At which pressure does the minimum optical phonon frequency of HfVWC3 (P-3m1) come to 74.15 cm⁻¹, within 1.00 cm⁻¹? Calculations with MACE-MPA-0 in MACE are used to answer this. Calculations are available only at the following settings: 0, 5, 10 and 15 GPa.

The search begins at 5 GPa, which gives 62.94 cm⁻¹. The value is too low. As a single run gives no direction, a second is made at 15 GPa, giving 74.80 cm⁻¹. The result agrees with the target of 74.15 cm⁻¹ within the tolerance, so the search stops here. Interpolated between the runs, the setting for exactly 74.15 cm⁻¹ is about 14.45 GPa.